## Target mean nearest-neighbour distance: a search over crystals of space group Pmn2_1

The aim is to find, among 13 crystals of space group Pmn2_1, one with a mean nearest-neighbour distance of 2.08 Å (tolerance 0.03 Å). Each candidate is calculated in turn with rev-vdW-DF2 in VASP.

The mean atomic mass is already known for all candidates:

| candidate | mean atomic mass (u) |
|---|---|
| SiSnSe2F2 | 57.1 |
| SiAs2C | 47.5 |
| CdSnTeS | 97.7 |
| NbBrN | 62.3 |
| PbO | 111.6 |
| GeO | 44.3 |
| WSnTe4 | 135.5 |
| InNiCuSn | 88.9 |
| ReWTe2S2 | 114.9 |
| SiPbS2F2 | 56.2 |
| ZrI2 | 115.0 |
| HgSnTeSe | 131.5 |
| SnO | 67.4 |

The choice is guided by earlier results for crystals of space group Pmn2_1: where the mean atomic mass is higher, the mean nearest-neighbour distance is mostly larger.

The search begins with InNiCuSn, at 2.61 Å. Above the target, hence SiAs2C next, whose mean atomic mass of 47.5 u is lower. Result: 1.99 Å. From a straight line through the last two points, the mean atomic mass should be near 53.5 u. We choose SiPbS2F2, with 56.2 u, and obtain 2.04 Å. The last two results, joined by a straight line, suggest a mean atomic mass of roughly 63.2 u. The remaining candidate nearest to it, NbBrN at 62.3 u, yields 2.14 Å. A straight line through the last two results puts the target at a mean atomic mass of about 58.6 u. Closest among those left is SiSnSe2F2 (57.1 u), which gives 2.10 Å. That matches 2.08 Å within tolerance, and this crystal is the one looked for, found after five runs.